We want to find the biaxial strain in the (001) plane at which La2Ti2O7 (Fd-3m) has a maximum zone-centre phonon frequency without LO shift of 715.30 cm⁻¹, allowing 3.00 cm⁻¹ either way. Each run is a calculation with PBEsol in the unnamed plane-wave code. Runs are available at -1, 0, +1 and +2 % and at no other settings.

A first calculation at 0 % yields 709.40 cm⁻¹. This falls short of the target. To find out which way to move, we make a second run at +2 %, which gives 704.22 cm⁻¹. The last step took us further from the target, so we try -1 %, on the other side. It gives 725.18 cm⁻¹. No setting reaches the target within the tolerance. The target of 715.30 cm⁻¹ lies between the results for the neighbouring settings -1 % and 0 %, but neither result is close enough. The closest is 0 %, with 709.40 cm⁻¹. A straight line between the two results reaches the target at about -0.4 %.